To identify which of 12 crystals of space group P2_1/m has a bulk modulus of 353 GPa within 8 GPa, we calculate the candidates one at a time with MACE-MPA-0 in MACE 0.3.16.

For each candidate, the volume per atom is known from earlier calculations and appears in the table below.

| candidate | volume per atom (Å³) |
|---|---|
| ZrTa3C4 | 11.58 |
| Ti3CN2 | 9.71 |
| CoCuAg | 13.95 |
| Nb2NiPtSi2 | 14.45 |
| Si2SnN4 | 12.60 |
| TiVO4 | 16.96 |
| Ir2SiGe | 15.14 |
| NiPtSiGe | 14.56 |
| CoPtSiGe | 14.22 |
| CoRuB2 | 8.85 |
| PtIrSi2 | 14.87 |
| Co2NiPd | 12.25 |

For crystals of space group P2_1/m, earlier results link a larger volume per atom to a lower bulk modulus in most cases, which directs the search.

Starting with Nb2NiPtSi2, we find a bulk modulus of 239 GPa.

The value falls short of the target, and we choose ZrTa3C4, whose volume per atom is smaller at 11.58 Å³. It gives 355 GPa.

The result identifies this crystal as the one sought.